The refractive index at 589 nm with excitons of crystals that contain tin and the search for a target value

Among 10 crystals that contain tin, we looked for a refractive index at 589 nm with excitons of 1.85, within 0.02. The refractive index at 589 nm with excitons was computed with HSE06+BSE in VASP 6.6.1 for one candidate at a time. Before these calculations, the structures were relaxed with r2SCAN.

Below, the candidates are listed with their known mean atomic mass.

```
candidate	structure	mean atomic mass (u)
ZrSnO4	P2_1/c	45.7
MgSnO3	Cmcm	38.2
Mg3ZnSn2O8	R-3m	36.0
CaMgSn2O6	R3	39.8
SiGeSn2O8	Cmmm	38.8
Si3SnO8	C2/m	27.6
Na2BeSnS4	I-4	37.7
Ba3ZrSn2O9	P-3m1	59.0
Ti2SnPbO6	I4mm	51.8
Si3SnO8	Cmmm	27.6
```

We guided the choice by a trend seen in earlier results for crystals that contain tin. Those with a higher mean atomic mass mostly show a higher refractive index at 589 nm with excitons. The first calculation, for ZrSnO4, gives 2.10. The value is too high. The next candidate, Mg3ZnSn2O8, has a lower mean atomic mass of 36.0 u and gives 2.02. The result exceeds the target. Si3SnO8 (C2/m), with its lower mean atomic mass of 27.6 u, gives 1.86. The result lies within the tolerance. This crystal is the one sought for a target of 1.85, found after three runs.